The effective electron mass across crystals that contain barium and a match to the target

To find which of 13 crystals that contain barium has an effective electron mass within 0.010 mₑ of 0.651 mₑ, I calculated the candidates in turn with PBE, using FLEUR. All structures had been relaxed with PBEsol first, and I used them as they were. The table below lists the band gap of each candidate, which I took from earlier calculations.

| candidate | structure | band gap (eV) |
|---|---|---|
| BaLaAlO4 | I4mm | 2.75 |
| BaSrIN | R3m | 1.54 |
| BaCaO2 | P-6m2 | 2.67 |
| BaTiO3 | cubic perovskite | 1.84 |
| BaHF | half-Heusler | 3.81 |
| Ba4SeO3 | Pm-3m | 1.88 |
| BaMg2As2 | P-3m1 | 1.12 |
| BaInAs | P3m1 | 0.55 |
| BaTe2 | I4/mcm | 0.34 |
| BaSrAsI | R3m | 1.31 |
| BaCaHf2O6 | Fm-3m | 3.72 |
| Ba2SnPbO6 | I4/m | 0.41 |
| BaCaTi2O6 | P4/mmm | 1.87 |

The choice was guided by earlier results on crystals that contain barium: those with a larger band gap mostly also have a larger effective electron mass.

First up was Ba2SnPbO6, at 0.329 mₑ.

As the last result was too low, the search moved to a larger band gap and took BaSrAsI (1.31 eV), giving 0.431 mₑ.

Too low. Next I took Ba4SeO3, whose band gap is larger (1.88 eV), and got 0.469 mₑ.

That was too low. I tried BaCaO2 next, with a band gap of 2.67 eV, which is larger, and found 0.648 mₑ.

That makes this the crystal I was after, matching 0.651 mₑ closely enough.